# In search of the right strain along [1-100] under uniaxial stress: the density of Ga2TeSe (P-6m2)

My question here is simple: what strain along [1-100] under uniaxial stress brings the density of Ga2TeSe (P-6m2) to 5.266 g/cm³, give or take 0.005 g/cm³? To find out, I ran PBE+D3(BJ) calculations in GPAW. I could only run the calculations at -1.6, -0.8, 0, +0.8 and +1.6 %, so the answer has to come from those settings.

I started at −0.8 % and got 5.287 g/cm³. So far the value was too high. It is well established that stretching a crystal usually lowers its density, so the next setting to try was +0.8 %, and it gave 5.241 g/cm³. A straight line through the last two runs reaches the target at about −0.07 %. The nearest setting available is 0 %, and it gives 5.264 g/cm³. This falls within the tolerance, and I stopped there.